### Finding the volume per atom that gives Pd (diamond) a chosen pressure

At which volume per atom does the pressure of Pd (diamond) reach −2.3 GPa, within 0.7 GPa? Calculations with r2SCAN in the unnamed code answer this. A run can be set up at 21.741, 23.631, 24.576, 25.522 and 26.467 Å³, but not at any other setting.

The search starts at 25.522 Å³. The result is −4.8 GPa.

The current result is too low, and a smaller volume means a higher pressure. The search therefore continues with 23.631 Å³, which gives 0.0 GPa.

By a linear estimate from the last two runs, the target lies at about 24.54 Å³. The next run uses the nearest setting, 24.576 Å³, and gives −2.7 GPa.

That meets the target within the tolerance, so the search finishes with three runs.